We look for the biaxial strain in the (001) plane that gives Ba2HfTiO6 (Fm-3m) a volume per atom of 13.16 Å³, within 0.03 Å³. Each run is a PBEsol calculation in VASP. Runs were possible at a fixed set of settings only. These were -3, -2, -1 and 0 %.

A first calculation at 0 % gives 13.35 Å³.

It is known that stretching a crystal usually gives it more volume. With the value too high, the search turns to -1 %. The result there is 13.16 Å³. That meets the target of 13.16 Å³, so the search is over.